Thickness of a film with (001) faces needed for the target minimum direct gap of BaO2 (I4/mmm)

At which thickness of a film with (001) faces does the minimum direct gap of BaO2 (I4/mmm) come to 4.067 eV, within 0.020 eV? We answer this with HSE06@PBE calculations in GPAW 26.7.0. Relaxation of the structures was done earlier, with PBE. Calculations can be run at 3.5, 6.9, 10.4 and 13.8 Å and at no other settings.

We start at 10.4 Å and obtain 4.121 eV.

The value is too high. With one run the direction is unknown, so we try 6.9 Å, which gives 4.246 eV.

The last step moved away from the target. At 13.8 Å, on the other side, the result is 4.069 eV.

This is within tolerance of the target, so the search ends.